Which of 10 crystals of space group Imm2 that contain boron has a bulk modulus of 320.47 GPa, within 6.00 GPa, is determined with PET-OMAD-S in UPET, the bulk modulus being calculated for one candidate at a time.

For each candidate, the formation energy from earlier calculations is shown in the table.

```
candidate   formation energy (eV/atom)
B5P3N2                          -0.436
Al2BAsP2                        -0.329
B3SbAsP                          0.045
AlB4Sb3As2                       0.232
In2B3P5                         -0.060
Ga2BAs2P                        -0.151
In2B3As5                         0.139
Re3WB8                          -0.447
In2B3N5                         -0.354
In2BAsP2                        -0.071
```

For crystals of space group Imm2 that contain boron, a higher formation energy has mostly been found together with a lower bulk modulus. The next candidate is chosen on this basis. B5P3N2 is calculated first and yields 211.62 GPa. The result falls short of the target, and a candidate with a lower formation energy is therefore chosen, namely Re3WB8 (-0.447 eV/atom). It yields 316.79 GPa. The target value of 320.47 GPa is reached with this crystal, after two runs in total.